The following question is considered: which of 11 films that contain aluminium has a density of states near the Fermi level of 1.069 states/eV per atom, within 0.020 states/eV per atom? The density of states near the Fermi level is obtained with PBE in CP2K 2026.2, one candidate after another. Earlier calculations provide the mean nearest-neighbour distance for every candidate. These values are collected in the following table.

```
candidate         crystal structure                     film  mean nearest-neighbour distance (Å)
ScTaAl2(100)                 Pmn2_1                    5.7 Å                                2.731
AlNi4Si3(100)                     –  10 Å, Al at the surface                                2.292
AlRu(110)                 CsCl type                    8.4 Å                                2.592
AlPd4Si3(100)                     –  11 Å, Al at the surface                                2.448
MgSc6Al3Cd2(110)                  –   7 Å, Cd at the surface                                2.959
Al2NiRu(110)                 P4/mmm                    8.4 Å                                2.505
AlNiPdBi(100)                Pmn2_1                    6.3 Å                                2.520
MgSc6Al3Ag2(110)                  –   7 Å, Ag at the surface                                2.913
GaAlAs2(110)                 P4/mmm                   10.7 Å                                2.597
AlNi3Si2(001)                     –   8 Å, Al at the surface                                2.282
Al2Ni(001)                     Immm                    4.0 Å                                2.613
```

Among films that contain aluminium, earlier results indicate that the density of states near the Fermi level is mostly higher where the mean nearest-neighbour distance is larger. The candidates are selected with this in mind.

The calculation is first performed for AlRu(110), yielding a density of states near the Fermi level of 0.885 states/eV per atom. To raise the result, a crystal with a larger mean nearest-neighbour distance is required, and ScTaAl2(100), with 2.731 Å, is selected. It gives 0.894 states/eV per atom. Since the value falls short of the target, a candidate with a larger mean nearest-neighbour distance is chosen, namely MgSc6Al3Ag2(110) (2.913 Å). The calculation yields 0.942 states/eV per atom. This result is too low, so a crystal with a larger mean nearest-neighbour distance is taken next: MgSc6Al3Cd2(110), with a mean nearest-neighbour distance of 2.959 Å. It gives 1.079 states/eV per atom. This crystal meets the target of 1.069 states/eV per atom within the tolerance and is thus the one that was sought. The search required four runs.